Selecting a crystal by substitution energy from indium-doped crystals

Which of 10 indium-doped crystals has a substitution energy of 3.6 eV, within 0.1 eV? The substitution energy is calculated with r2SCAN in the unnamed plane-wave code, one candidate at a time. The following table lists the change in volume per atom for every candidate, taken from earlier calculations.

```json
[
  {"candidate": "TiNbAl6", "crystal structure": "C2/m", "defect": "In-doped, cell of 24 atoms", "change in volume (%)": 1.705},
  {"candidate": "Ti3Ga", "crystal structure": "P6_3/mmc", "defect": "In-doped, cell of 24 atoms", "change in volume (%)": 1.935},
  {"candidate": "Si2Ge", "crystal structure": "Cm", "defect": "In-doped, cell of 24 atoms", "change in volume (%)": 2.492},
  {"candidate": "CoSi", "crystal structure": "CsCl type", "defect": "In-doped, cell of 32 atoms", "change in volume (%)": 4.344},
  {"candidate": "AgSn2", "crystal structure": "fluorite", "defect": "In-doped, cell of 24 atoms", "change in volume (%)": -0.376},
  {"candidate": "Ti3PbO7", "crystal structure": "P2_1/m", "defect": "In-doped, cell of 44 atoms", "change in volume (%)": -0.984},
  {"candidate": "Sc2Ge2O7", "crystal structure": "C2/m", "defect": "In-doped, cell of 33 atoms", "change in volume (%)": 3.380},
  {"candidate": "ZnCu2SiSe4", "crystal structure": "Pmn2_1", "defect": "In-doped, cell of 32 atoms", "change in volume (%)": 2.603},
  {"candidate": "Zn2SiSnO6", "crystal structure": "R3", "defect": "In-doped, cell of 40 atoms", "change in volume (%)": 2.982},
  {"candidate": "ZnAlGaSe4", "crystal structure": "I-4", "defect": "In-doped, cell of 35 atoms", "change in volume (%)": 1.105}
]
```

The search is guided by a trend seen in earlier results for indium-doped crystals: where the change in volume per atom is larger, the substitution energy is mostly higher as well.

The first candidate is In-doped ZnAlGaSe4, with a substitution energy of 0.1 eV. Since the value lies below the target, In-doped Sc2Ge2O7 is chosen next for its larger change in volume per atom of 3.380 %. It yields 3.6 eV. This is the crystal that was looked for, and the search stops here.